At which biaxial strain in the (10-10) plane does the volume per atom of La2SO2 (P-3m1) reach 18.935 Å³, within 0.040 Å³? PBEsol calculations in VASP answer this. The available settings are -1.2, 0, +1.2 and +2.4 %, and no others.

At 0 %, the first result is 19.192 Å³. The current result is too high. Because stretching a crystal usually gives it more volume, the step goes to −1.2 %. It gives 18.938 Å³. That meets the target 18.935 Å³ within the tolerance. Search complete after two runs.